The aim is to find the thickness of a film with (110) faces at which KCl (CsCl type) has a band gap of 5.36 eV, within 0.01 eV. The runs use HSE06@PBE in GPAW. The calculations used structures relaxed beforehand with PBE. The possible settings are 8.1, 10.9, 13.6 and 16.3 Å. Values between them were not calculated.

At 13.6 Å, the first result is 5.46 eV. This lies above the target. To find the direction, a run at 10.9 Å follows. It yields 5.44 eV. The step went in the right direction but fell short. At 8.1 Å, further along, the value is 5.36 eV. At 8.1 Å, the result of 5.36 eV meets the target of 5.36 eV. The search ends after three runs.